## Fermi velocity across crystals with the Heusler structure that contain silver

Using PBE in GPAW, candidates from 15 crystals with the Heusler structure that contain silver are calculated one after the other until one has a Fermi velocity within 0.400 ×10⁵ m/s of 13.678 ×10⁵ m/s.

Earlier calculations already give the mean nearest-neighbour distance of every candidate, listed below.

```
candidate  mean nearest-neighbour distance (Å)
LiAgPd2                                 2.7232
LiAlAg2                                 2.7490
Al2CoAg                                 2.6317
CdAg2Ge                                 2.9246
MgCd2Ag                                 2.9632
LiCdAg2                                 2.8580
CoAg2Sn                                 2.8460
TaAgIr2                                 2.7476
Li2AlAg                                 2.7228
ZnIn2Ag                                 3.0476
TiAgRu2                                 2.6994
Li2AgSn                                 2.8319
AlCo2Ag                                 2.5761
BeAgPt2                                 2.6610
MgCdAg2                                 2.9028
```

Previous data on crystals with the Heusler structure that contain silver link a larger mean nearest-neighbour distance to a higher Fermi velocity in most cases, and that steers which candidate comes next. A first calculation on TiAgRu2 returns 3.102 ×10⁵ m/s. With the value too low, ZnIn2Ag comes next for its larger mean nearest-neighbour distance of 3.0476 Å, and it gives 13.847 ×10⁵ m/s. Close enough to 13.678 ×10⁵ m/s. This crystal is the one, found after two runs.